We run VASP with PBEsol at several values of the pressure until the lattice parameter a of LiCuS (half-Heusler) lies within 0.01 Å of 5.39 Å. The setup permits runs at 0, 4, 8 and 12 GPa. No intermediate or further settings enter the calculation.

We begin with a run at 0 GPa. It gives 5.48 Å. The current value is too high. Since pressure usually shortens the lattice parameters, the search moves to 8 GPa, which gives 5.33 Å. The last two runs define a line that meets the target at roughly 4.8 GPa. We take the nearest setting, 4 GPa, and get 5.40 Å. With this result inside the tolerance around the target of 5.39 Å, the search concludes after three runs.